Question: which of 9 films that contain tungsten has a density of states near the Fermi level of 0.662 states/eV per atom, within 0.020 states/eV per atom? The density of states near the Fermi level is calculated with PBEsol in the unnamed code, one candidate at a time.

Table: mean nearest-neighbour distance of the candidates, from earlier calculations.

```
candidate       crystal structure    film  mean nearest-neighbour distance (Å)
Ta2NbWMo2(010)               Cmm2   4.6 Å                                2.643
WO2(110)                 P4_2/mnm  10.5 Å                                1.941
Nb2WCN2(010)                 Amm2   4.4 Å                                2.091
HfWN2(11-20)                P-6m2   4.4 Å                                2.084
TaW6(010)                    Fmmm  11.2 Å                                2.696
TiWO4(100)                   Pmma   3.9 Å                                1.848
TaW2Si6(100)                 C2/m  11.9 Å                                2.566
W2MoSi5Ge(010)                 Cm   4.5 Å                                2.505
NbWCN(11-20)                 P3m1   5.8 Å                                2.077
```

For films that contain tungsten, earlier results indicate that the density of states near the Fermi level is mostly higher when the mean nearest-neighbour distance is larger. This is used to select candidates.

1. The search begins with TaW2Si6(100), for which the calculated density of states near the Fermi level is 0.503 states/eV per atom.
2. The value is below the target. The next candidate, TaW6(010), has a larger mean nearest-neighbour distance (2.696 Å) and gives 0.670 states/eV per atom.

With a deviation from 0.662 states/eV per atom inside the tolerance, this crystal is the one sought.